# Screening crystals of space group I4/m by mean nearest-neighbour distance

Sought is a crystal among 12 crystals of space group I4/m whose mean nearest-neighbour distance lies within 0.0200 Å of 1.8294 Å. Calculations use PBEsol in Quantum ESPRESSO 7.5, one candidate after another.

Known in advance is the mean atomic mass of every candidate:

| candidate | mean atomic mass (u) |
|---|---|
| La2InRuO6 | 59 |
| SrTiO3 | 37 |
| RuSnPb2O6 | 73 |
| NiO2 | 30 |
| Sr2YTaO6 | 54 |
| CuWPb2O6 | 76 |
| Al4Pt | 61 |
| Sr2TiPbO6 | 53 |
| Cd4HgO5 | 73 |
| Nb5S4 | 66 |
| Sr4ZrHfSn2O12 | 52 |
| Li4ReO4 | 31 |

Since earlier results for crystals of space group I4/m mostly pair a higher mean atomic mass with a larger mean nearest-neighbour distance, this trend directs the search.

The search begins with Al4Pt, which gives 2.7238 Å. Since the value is too high, the search moves to a lower mean atomic mass. The choice is NiO2 (30 u), which gives 1.8431 Å. Match found. The search is complete after two runs.